At which biaxial strain in the (0001) plane does the minimum optical phonon frequency of LiAlO2 (R-3m) come to 263.29 cm⁻¹, within 1.00 cm⁻¹? This is determined with PBEsol in VASP 6.6.1. The accessible settings are limited to -0.75, 0, +0.75 and +1.5 %.

Starting at +0.75 %, the result is 249.99 cm⁻¹. This is too low, and one run does not show which way to go, so a second run is made at 0 %. It gives 256.65 cm⁻¹.

A straight line through the last two runs reaches the target at about -0.75 %. The nearest available setting, -0.75 %, gives 263.57 cm⁻¹. The target of 263.29 cm⁻¹ is thus met within tolerance, after three runs.